# Finding the biaxial strain in the (0001) plane at which Ta3CrMo2N6 (P3m1) reaches a target mean nearest-neighbour distance

For Ta3CrMo2N6 (P3m1), we searched for the biaxial strain in the (0001) plane yielding a mean nearest-neighbour distance of 2.145 Å within 0.001 Å, with each run calculated at the PBEsol level in Quantum ESPRESSO 7.5. Runs can be carried out only at -0.5, 0, +0.5 and +1 %, with no intermediate settings.

At 0 %, the initial run returns 2.149 Å.

So far the value is too high. It is known that stretching a crystal usually moves its atoms apart, and the search therefore continues with −0.5 %, for which we obtain 2.145 Å.

The result lies close enough to 2.145 Å to fall within the tolerance, and no further runs are needed.